The goal is to find the strain along [100] under uniaxial stress at which the transverse strain of SrHfO3 (Cmcm) comes to -0.101 %, give or take 0.020 %. The tool for this is MACE-MPA-0, run in MACE 0.3.16. The calculations could be run only at -1, -0.5, +0.5 and +1 %.

We start at -0.5 %. The result is 0.098 %.

The result is too high. Basic physics says that a crystal that is stretched in one direction usually shrinks across it. This makes +1 % the sensible next setting. It returns -0.194 %.

A linear estimate from the last two runs puts the target near +0.52 %. We run at +0.5 %, the nearest setting. The result is -0.097 %.

This result is close enough to the target of -0.101 %. The search is over after three runs.

All of the calculations described so far appear below. They are listed in the order they were run.

```
strain (%)  transverse strain (%)
-0.5                        0.098
1                          -0.194
0.5                        -0.097
```